There are 16 crystals that contain sulfur to choose from, and the aim is a density of 1.8 g/cm³, within 0.2 g/cm³. Each candidate's density is computed separately at the PBEsol level in VASP 6.6.1. The table below gives the mean atomic mass of each candidate, which is known in advance.

| candidate | structure | mean atomic mass (u) |
|---|---|---|
| NaLiS | half-Heusler | 20.66 |
| HgPbTeS | P4/mmm | 141.86 |
| WS3 | Imma | 70.00 |
| HfSnSe2S2 | P1 | 86.54 |
| Cu2ZnSnS4 | P-42c | 54.93 |
| SnS2 | I4/mcm | 60.94 |
| CdZnS2 | R-3m | 60.48 |
| Hg3Te2S | I-4m2 | 148.17 |
| AlGaIn2SeS3 | Pm | 62.69 |
| Mg4TeSeS2 | Imma | 45.99 |
| FeCo8Se3S5 | I4mm | 54.38 |
| GeAs2Te2S2 | I-4m2 | 77.40 |
| Ce2TeS | P4/mmm | 109.97 |
| MoS2O9 | P-3m1 | 25.34 |
| HfSnS4 | P2_1/m | 70.91 |
| Ba3La2S6 | I4/mmm | 80.20 |

For crystals that contain sulfur, previous results indicate that the density tends to be higher when the mean atomic mass is higher. This tendency informs which candidate is tried.

1. Starting with HfSnS4, one obtains a density of 5.8 g/cm³.
2. Being too high, the result points towards a lower mean atomic mass. The choice falls on MoS2O9 (25.34 u), which gives 4.1 g/cm³.
3. The value lies above the target, and NaLiS, whose mean atomic mass of 20.66 u is lower, is tried next. The result is 1.8 g/cm³.

This is the crystal that was looked for, and no further candidates need be examined.